Exercise: setting the uniaxial stress of MgSnAs2 (R3m) by changing the strain along [11-20] under uniaxial stress

In this exercise, we look for the strain along [11-20] under uniaxial stress at which MgSnAs2 (R3m) has a uniaxial stress of 0.785 GPa, to within 0.080 GPa. The calculations use PBEsol in VASP. You can only run the calculation at the following settings: -1.5, -0.75, +0.75 and +1.5 %.

We start at -1.5 % and get -0.799 GPa. The current value is too low. We know that more stretching needs more tensile stress. That points to +0.75 % as the next setting, and it gives 0.378 GPa. The linear estimate from the last two runs is about +1.53 %. Of the available settings, +1.5 % is nearest. It gives 0.744 GPa. The target is reached at +1.5 %, with 0.744 GPa. In total, three runs were made.